### Which of the crystals of space group P4/mmm has the volume per atom we want

Among 13 crystals of space group P4/mmm, I searched for one with a volume per atom of 14.671 Å³, within 0.300 Å³. The calculations used MACE-MPA-0 in MACE 0.3.16, one candidate per run. Below is the mean atomic mass of each candidate, known before the search.

\begin{tabular}{lr}
\hline
candidate & mean atomic mass (u) \\
\hline
GeSnTeS & 87.75 \\
Al5Co & 32.31 \\
InAgO & 79.56 \\
LiLaSn2O6 & 47.93 \\
CuPbS2 & 83.72 \\
La2AlBiO6 & 60.98 \\
LaTiTeO2 & 69.28 \\
CsNaNb2O6 & 43.77 \\
Mg6AgAu & 56.33 \\
In3Ni & 100.79 \\
BaSrGe2O6 & 46.62 \\
SrCo2AsP & 62.28 \\
Sc8Te3SO8 & 45.12 \\
\hline
\end{tabular}

For crystals of space group P4/mmm, earlier results link the two properties. Those with a higher mean atomic mass mostly have a larger volume per atom. I picked candidates on that basis. The first candidate is CuPbS2. Its volume per atom comes out as 20.888 Å³. Too high, so I picked Mg6AgAu, whose mean atomic mass is lower at 56.33 u. Its result is 19.749 Å³. The result is above the target. I moved to a crystal with a lower mean atomic mass, Al5Co with 32.31 u. It comes out at 14.744 Å³. That matches the target of 14.671 Å³. The search ends with this crystal, after three runs.